## Selecting from crystals with the rock-salt structure by lattice parameter a

This search covers 13 crystals with the rock-salt structure and targets a lattice parameter a of 6.3636 Å within 0.0900 Å. The lattice parameter a is calculated for each candidate in turn, with PBE in VASP 6.6.1.

For all candidates, the mean atomic mass is known in advance:

| candidate | mean atomic mass (u) |
|---|---|
| CaHf | 109.28 |
| LaBi | 173.94 |
| AlC | 19.50 |
| HfBr | 129.20 |
| GaSb | 95.74 |
| ZnAl | 46.18 |
| YSb | 105.33 |
| AgS | 69.97 |
| SnTe | 123.16 |
| GaAs | 72.32 |
| TaN | 97.48 |
| FeO | 35.92 |
| OsH | 95.62 |

We are guided by a trend from earlier results for crystals with the rock-salt structure: a higher mean atomic mass mostly comes with a larger lattice parameter a. GaSb comes first, and its lattice parameter a is 5.7984 Å. The value is too low, and SnTe, having a higher mean atomic mass of 123.16 u, is therefore examined. It gives 6.4143 Å. This is the crystal we were after, which completes the search.